Biaxial strain in the (001) plane as a control parameter for the density of TiWO4 (I-4m2)

For TiWO4 (I-4m2), the biaxial strain in the (001) plane is sought at which the density comes to 7.41 g/cm³, with a tolerance of 0.02 g/cm³. Each run is a PBE calculation in the unnamed plane-wave code. Calculations are available only at -2, -1, 0, +1 and +2 %.

The search starts at 0 %, where the result is 7.31 g/cm³. It is known that stretching a crystal usually lowers its density. Given a result that is too low, the search continued with −1 %, which gave 7.42 g/cm³. With this result inside the tolerance, the search is complete. An interpolation between the calculated points puts exactly 7.41 g/cm³ at about −0.91 %.